# Searching crystals of space group Pnma for a given effective electron mass

Which of 10 crystals of space group Pnma has an effective electron mass of 2.01 mₑ, within 0.07 mₑ? Candidates are calculated one at a time, using r2SCAN in VASP. Structure relaxation used a different method: PBEsol. Earlier calculations supply the minimum direct gap for each candidate. The table below gives them.

| candidate | minimum direct gap (eV) |
|---|---|
| LaLuO3 | 4.8 |
| LaYO3 | 5.1 |
| GaHO2 | 4.3 |
| In2SnO5 | 1.6 |
| La2TiO5 | 4.0 |
| LiHgPO4 | 2.1 |
| ZnSiO3 | 4.6 |
| LiClO3 | 5.4 |
| LaScO3 | 4.6 |
| CsCSN | 4.6 |

For crystals of space group Pnma, minimum direct gap and effective electron mass tend to rise together. Earlier results show a larger minimum direct gap mostly paired with a larger effective electron mass. This steers the choice.

First up: LiClO3, with a calculated effective electron mass of 2.33 mₑ. The value lies above the target. A candidate with a smaller minimum direct gap is needed. LaLuO3, at 4.8 eV, gives 2.04 mₑ. This crystal meets the target of 2.01 mₑ. The search stops.